### InN (zinc blende): adjusting thickness of a film with (110) faces to reach a chosen mean nearest-neighbour distance

Task for InN (zinc blende): tune the thickness of a film with (110) faces until the mean nearest-neighbour distance hits 2.122 Å, within 0.004 Å. All runs use PBEsol in Quantum ESPRESSO. We can run the calculations only at 3.5, 7.1, 10.6 and 14.1 Å.

We start at 10.6 Å and get 2.115 Å. The result lies below the target. To find out which way to go, we run at 7.1 Å and get 2.099 Å. Wrong direction. The next run at 14.1 Å, on the opposite side, gives 2.125 Å. That is within the tolerance. The search takes three runs in total.